For VCu3Se4 (P-43m), which share of Se replaced by S gives a density of 4.872 g/cm³, within 0.070 g/cm³? We answer this with calculations in UPET, using PET-OMat-S. Runs are possible at 0, 25, 50, 75 and 100 % and at no other settings.

A first calculation at 50 % yields 4.597 g/cm³. The value is too low. A single run cannot tell us in which direction to move, so we try 75 % next, which gives 4.249 g/cm³. Drawing a straight line through the last two results, we expect the target at about 30 %. The nearest setting we can use is 25 %. It gives 4.913 g/cm³. Since this is close enough to 4.872 g/cm³, the search ends at this point.